## Adjusting the shear modulus of TaB2 (P6/mmm) by varying the pressure

A search was made for the pressure at which the shear modulus of TaB2 (P6/mmm) equals 225.36 GPa to within 1.00 GPa, using PBEsol as implemented in VASP 6.6.1. Only the settings 0, 3, 6 and 9 GPa can be examined, as the runs are restricted to these values.

Starting at 0 GPa, the calculation gives 215.62 GPa. With the first run placed at one end of the range of settings and its result too low, the remaining candidates all lay on one side, and the following run, at 6 GPa, gave 228.83 GPa. With the target enclosed by the runs at 0 GPa and 6 GPa, the search continues at 3 GPa, where the value is 222.30 GPa. No available setting meets the target of 225.36 GPa within the tolerance. It falls between the results of the adjacent settings 3 GPa and 6 GPa, of which 3 GPa comes closest with 222.30 GPa. Linear interpolation between them places the target at roughly 4.4 GPa.